Finding the pressure at which BN (R3m) reaches a target band gap

For BN (R3m), the aim is to find the pressure at which the band gap comes to 3.93 eV, within 0.01 eV, using rev-vdW-DF2 calculations in Quantum ESPRESSO. Only the settings 0, 1.5, 3 and 4.5 GPa were available for the runs.

With 0 GPa as the first setting, the result is 4.09 eV. A value that is too high at an end of the range leaves just one direction to go. So the search moves to 1.5 GPa. This run gives 4.00 eV.

The last two runs, joined by a straight line, place the target at about 2.7 GPa. At 3 GPa, the nearest setting to that, the result is 3.93 eV. Here the tolerance is met, and the search stops after three runs in total.